**Target minimum direct gap of KNbO3 (Amm2): scan over shear strain between [001] and [010]**

At which shear strain between [001] and [010] does the minimum direct gap of KNbO3 (Amm2) come to 3.041 eV, within 0.010 eV? Runs with PBE in Quantum ESPRESSO were made to find out. No runs were possible between or beyond the listed settings, which were 0, +1.5, +3 and +4.5 %.

The first run, at 0 %, gave 3.085 eV. With the first run already at the end of the available settings and its result too high, only one side was left to search. The run at +1.5 % followed and gave 3.044 eV. With this the target was reached within the tolerance. The search took two runs in total.